# Finding a target elastic constant C13 within crystals of space group R3m that contain silver

I look among 12 crystals of space group R3m that contain silver for one with an elastic constant C13 of 68.73 GPa within 2.00 GPa, calculating each candidate in turn with PET-OMat-S in UPET. For each candidate, the formation energy is available from earlier calculations:

```
candidate,formation energy (eV/atom)
Al2CuAg,-0.0421
SrAg4SbP,-0.2757
Li4CuAgAs2,-0.4733
Al2NiAg,-0.0823
InAg2BiSb2,0.0691
Y2CoAgBi2,-0.4625
CrAgS2,-0.4840
AlCu3Ag,0.0064
Li4In2CoAg,-0.1608
Al2CuAg2,-0.0333
GaCu3Ag3Sb,0.1201
Ni2Cu3AgSn2,0.0118
```

For crystals of space group R3m that contain silver, a higher formation energy has mostly gone with a higher elastic constant C13 in earlier results, and this guided my choice. I start with Ni2Cu3AgSn2, whose elastic constant C13 comes out at 84.34 GPa. The result is too high. I move to a lower formation energy and try Al2NiAg (−0.0823 eV/atom), which gives 69.28 GPa. This is the crystal I was looking for.